The pressure is varied until the volume per atom of H3C4S2NO (P-1) comes to 11.53 Å³, within 0.06 Å³. The runs use HSE06+D3 in VASP 6.6.1. A run can be set up at 0, 0.5, 1 and 1.5 GPa, but not at any other setting.

A first run at 0 GPa gives 12.75 Å³.
So far the result is too high. It is known that pressure lowers the volume per atom. This points to 1 GPa as the next setting, which gives 11.84 Å³.
By a linear estimate from the last two runs, the target lies at about 1.34 GPa. The next run uses the nearest setting, 1.5 GPa, and gives 11.53 Å³.
That lies within the tolerance around the target of 11.53 Å³. The search stops here.